Below, 14 sheets that contain hafnium are examined one at a time until one has an ionisation energy within 0.070 eV of 4.895 eV. Each ionisation energy is calculated with r2SCAN+D3(BJ) in GPAW. Earlier calculations provide the mean nearest-neighbour distance for all candidates. They are collected here.

```
candidate                       form  mean nearest-neighbour distance (Å)
Hf3TiS8                 single layer                               2.4951
ZrHfS4                  single layer                               2.5472
Hf2SeS3                 single layer                               2.5614
Hf3Se5S                     2 layers                               2.6105
Hf3Te2Se2S2             single layer                               2.6353
HfSnS4                  single layer                               2.5467
Hf2TeSeS2               single layer                               2.6177
Hf3SeS5                 single layer                               2.5565
Hf2Se3S                 single layer                               2.6049
HfS2                    single layer                               2.5439
HfTeSe       turned 180°, Se over Hf                               2.7394
HfSeS                       3 layers                               2.5834
HfSe2                       2 layers                               2.6685
Zr2Hf3S10               single layer                               2.5475
```

Among sheets that contain hafnium, a larger mean nearest-neighbour distance has mostly gone with a lower ionisation energy in earlier results. We use this to pick the next candidate.

The first candidate is Hf2SeS3, whose ionisation energy comes out at 6.366 eV.

The value is too high, which points to a larger mean nearest-neighbour distance. The next choice, HfSe2 at 2.6685 Å, yields 5.876 eV.

Since the result exceeds the target, the next choice is HfTeSe, whose mean nearest-neighbour distance of 2.7394 Å is larger. It yields 4.937 eV.

This crystal meets the target of 4.895 eV, and the search stops after three runs.